# Finding the share of S replaced by Se that gives SnS2 (Fd-3m) a chosen Young's modulus

At which share of S replaced by Se does the Young's modulus of SnS2 (Fd-3m) reach 57 GPa, to within 1 GPa? Calculations with PBE in the unnamed code answer the question. The available runs cover 0, 25, 50, 87.5 and 100 % and nothing in between.

The first run, at 87.5 %, gives 49 GPa. To see which way the value moves after a first result that is too low, we add a run at 50 % and obtain 54 GPa. A linear estimate from the last two results points to about 28 %. We run the nearest available setting, 25 %, and get 57 GPa. The value meets the target of 57 GPa within the tolerance. The search is complete after three runs.